## Biaxial strain in the (001) plane needed for a given volume per atom in Ta2NbSi6 (C222)

The volume per atom of Ta2NbSi6 (C222) is to be brought to 14.748 Å³, within 0.010 Å³, by varying the biaxial strain in the (001) plane. Each run is a CHGNet 0.3.0 calculation in the chgnet package. Only the settings -1.5, -1, -0.5 and 0 % are available for runs.

First run: −0.5 %, giving 14.665 Å³.

0 % is chosen next, because the value is too low and stretching a crystal usually gives it more volume. It gives 14.743 Å³. The target 14.748 Å³ is met within the tolerance, and the search ends.